The question in this section is which of 9 crystals of space group Cm has a minimum direct gap of 1.36 eV, to within 0.06 eV. The minimum direct gap was calculated one candidate at a time with PBE in VASP.

The following table shows the mean nearest-neighbour distance of each candidate, which was obtained in earlier calculations.

```
candidate     mean nearest-neighbour distance (Å)
Al5InAs6                                     2.49
Na3Ag3Au2Se4                                 2.62
Mn2PI                                        2.53
AlIn3P4                                      2.48
LaY2AlO6                                     2.07
Na3Tl2Ag3Se4                                 2.76
YAlGa4N6                                     1.96
Cd4Se3S                                      2.63
AlGa2P3                                      2.38
```

In earlier results for crystals of space group Cm, the mean nearest-neighbour distance and the minimum direct gap mostly move in opposite directions, with a larger mean nearest-neighbour distance going with a smaller minimum direct gap, and this guided the choice.

I began with LaY2AlO6, which gives 2.88 eV.

Since the result is too high, I moved to Na3Ag3Au2Se4, whose mean nearest-neighbour distance is larger at 2.62 Å, and this gives 0.70 eV.

A linear estimate based on the last two results suggests a mean nearest-neighbour distance of about 2.45 Å. Of the remaining crystals, AlIn3P4 (2.48 Å) lies nearest to this, and its result is 0.96 eV.

The result falls short of the target, so AlGa2P3 was chosen for its smaller mean nearest-neighbour distance (2.38 Å). It gives 1.46 eV.

The closest result obtained was 1.46 eV, for AlGa2P3. According to the trend in the results and the guiding rule, a mean nearest-neighbour distance between 2.38 Å and 2.48 Å would be needed, but no candidate left to try had a value in that range, and so the search was brought to an end at this point.